For K2GeF6 (P-3m1), the transverse strain is to be brought to 0.22 % within 0.02 % by choosing the strain along [0001] under uniaxial stress. Runs use PET-OMAD-S in UPET. The available settings are -1.5, -0.75, +0.75 and +1.5 %, and no others.

The search begins at +0.75 %, which gives -0.09 %. So far the result is too low. It is known that a crystal that is stretched in one direction usually shrinks across it. The search therefore moves to -0.75 %, which gives 0.11 %.

A straight line through the last two runs reaches the target at about -1.57 %. The nearest available setting, -1.5 %, gives 0.23 %. This lies close enough to the target of 0.22 %, and the search stops after three runs.

The runs so far, listed in the order in which they were carried out.

| strain (%) | transverse strain (%) |
|---|---|
| 0.75 | -0.09 |
| -0.75 | 0.11 |
| -1.5 | 0.23 |